To identify, among 11 films with (110) faces, a crystal with an electron affinity of 4.5 eV to within 0.1 eV, PBE calculations in GPAW are carried out for one candidate after another. Structural relaxation had been carried out in advance with PBEsol.

Earlier calculations give the band gap of each candidate, as listed in the table below.

```
candidate     crystal structure                     film  band gap (eV)
GaCuSe2(110)              I-42d                    9.8 Å          1.097
CsCl(110)             rock salt                   14.6 Å          4.297
ZnSnP2(110)               I-42d                    7.9 Å          0.705
HgTe(110)           zinc blende                   13.8 Å          0.364
InAlN2(110)               I-42d                    5.0 Å          0.712
PbTe(110)             rock salt                    4.6 Å          1.153
MgSiN2(110)                   –  10 Å, Mg at the surface          2.665
SrCaS2(110)                   –   8 Å, Ca at the surface          2.337
NaBr(110)             rock salt                   16.7 Å          3.712
InN(110)            zinc blende                   10.6 Å          0.437
Li3Sb(110)                Fm-3m                   11.5 Å          0.879
```

The choice is guided by earlier results for films with (110) faces, in which the electron affinity is mostly smaller where the band gap is larger.

We begin with PbTe(110), which gives 3.3 eV. This is too low, so a crystal with a smaller band gap is taken next: HgTe(110), whose band gap is 0.364 eV. It gives 4.4 eV. This is the crystal that was sought, and the search ends after two runs.